**A search of arsenic vacancies for a prescribed defect formation energy**

One of 11 arsenic vacancies is to be identified whose defect formation energy comes to 2.11 eV, within 0.08 eV. The candidates are calculated in turn with MACE-MPA-0+D3(BJ) in MACE 0.3.16.

Values of the outward shift of the neighbours are available for every candidate from prior calculations. They are given in the table.

\begin{tabular}{lrrr}
\hline
candidate & crystal structure & defect & mean outward shift of neighbours (Å) \\
\hline
Ga2AsP & P-4m2 & As vacancy, +1\% biaxial strain in the (001) plane, cell of 31 atoms & -0.44 \\
GaIn4As5 & R3m & As vacancy (site 1 of 5), cell of 29 atoms & -0.54 \\
Ga4In4SbAs7 & Amm2 & As vacancy (site 3 of 5), cell of 31 atoms & -0.50 \\
GaInAsP & Cm & As vacancy (site 3 of 3), cell of 23 atoms & -0.44 \\
Ga5As3N2 & Imm2 & As vacancy (site 1 of 2), cell of 29 atoms & -0.35 \\
GaInAs2 & Cm & As vacancy (site 6 of 6), cell of 23 atoms & -0.50 \\
AlGa5As6 & C222 & As vacancy (next to 4 Ga), cell of 23 atoms & -0.44 \\
Mg6BiSbAs2 & C2 & As vacancy (site 1 of 2), cell of 29 atoms & -0.19 \\
Al5AsP4 & I-4 & As vacancy, cell of 39 atoms & -0.40 \\
Al2GaAs2P & P3m1 & As vacancy (next to 3 Al and 1 Ga), +1.5\% biaxial strain in the (0001) plane, cell of 23 atoms & -0.30 \\
Ga3As2P & P3m1 & As vacancy (site 2 of 2), cell of 23 atoms & -0.44 \\
\hline
\end{tabular}

In earlier results for arsenic vacancies, the outward shift of the neighbours and the defect formation energy mostly rise together, a larger outward shift of the neighbours corresponding to a higher defect formation energy. This trend directs the search. The first calculation, for the As vacancy in Al2GaAs2P, yields a defect formation energy of 3.41 eV. Too high a result calls for a smaller outward shift of the neighbours. The candidate the As vacancy in Ga4In4SbAs7, at -0.50 Å, gives 2.07 eV. The search ends with the As vacancy in Ga4In4SbAs7, which gives 2.07 eV and thus meets the target of 2.11 eV.